The search covers 11 crystals of space group P4/mmm, with the goal of a transverse speed of sound of 2.75 km/s within 0.07 km/s. One candidate at a time is calculated with PBEsol, run in VASP.

The table below gives the mean nearest-neighbour distance of each candidate, taken from earlier calculations.

| candidate | mean nearest-neighbour distance (Å) |
|---|---|
| CaCuO2 | 2.05 |
| AgRu3 | 2.64 |
| YScS2 | 2.66 |
| Sr2HfTiO6 | 2.14 |
| Ti2AlCu | 2.71 |
| Ti2InW | 2.76 |
| WS2O | 2.11 |
| MgPbSe2 | 2.92 |
| La2PTe | 3.09 |
| NaCdO2 | 2.24 |
| LiTiO2 | 1.97 |

Among crystals of space group P4/mmm, a larger mean nearest-neighbour distance has mostly gone together with a lower transverse speed of sound in earlier results, and the search uses this as a guide. The first calculation, for Ti2AlCu, yields a transverse speed of sound of 3.49 km/s. To bring the value down toward the target, we move to a larger mean nearest-neighbour distance with La2PTe, whose mean nearest-neighbour distance is 3.09 Å. Its result is 2.50 km/s. A straight line through the last two results puts the target at a mean nearest-neighbour distance of about 2.99 Å. Of the crystals left, MgPbSe2 comes nearest (2.92 Å), and it gives 2.25 km/s. Against the rule of thumb, MgPbSe2 gave a value further from the target. The mean nearest-neighbour distance alone does not decide the outcome, and the search goes on. As the result falls short of the target, we turn to a crystal with a smaller mean nearest-neighbour distance, namely Ti2InW (2.76 Å), which yields 2.73 km/s. This crystal is therefore the one that was looked for, and the search ends here.